Picking a candidate from crystals of two elements by minimum direct gap

Among 14 crystals of two elements, we want one whose minimum direct gap is 4.93 eV, within 0.20 eV. The minimum direct gap is calculated for each candidate in turn, with HSE06@PBE in GPAW. The geometries were taken as relaxed with r2SCAN+D3(BJ), a different method from the one used for these results.

Each candidate's mean atomic mass is known beforehand and is listed here.

```
candidate      mean atomic mass (u)
SBr (Aea2)                    55.98
HBr (Cmc2_1)                  40.46
InBr3 (C2/m)                  88.63
Se5S (P1)                     71.15
As2O3 (Fd-3m)                 39.57
HfCl4 (P2/c)                  64.06
CdCl2 (R-3m)                  61.10
HgI2 (Cmc2_1)                151.46
H2Se (P4_2nm)                 27.00
SbI3 (P6_3)                  125.62
GaS (P-6m2)                   50.89
GeAs (C2/m)                   73.78
SiCl3 (C2/m)                  33.61
SnO2 (P6_3mc)                 50.24
```

The choice is guided by earlier results for crystals of two elements, where a higher mean atomic mass usually came with a smaller minimum direct gap. First up is InBr3, with a minimum direct gap of 3.70 eV. Too low. Next is CdCl2, whose mean atomic mass is lower at 61.10 u, and it gives 5.01 eV. Done. CdCl2 gives 5.01 eV, close enough to 4.93 eV, and it took two runs.